**Notes on biaxial strain in the (010) plane and the target volume per atom of Ca2SnSb (Amm2)**

Goal for Ca2SnSb (Amm2): find the biaxial strain in the (010) plane that gives a volume per atom of 30.04 Å³, to within 0.05 Å³. Runs are done in MACE at the MACE-MPA-0 level. The available settings are 0, +0.8, +1.6 and +2.4 %, and no others can be run.

Run 1, at +2.4 %, yields 31.10 Å³. Current value too high. As stretching a crystal usually gives it more volume, +1.6 % is the setting to try now. It gives 30.74 Å³. The last two runs, joined by a straight line, put the target near +0.04 %. Next is 0 %, the nearest available, with 30.03 Å³. Target reached, and the search ends after three runs.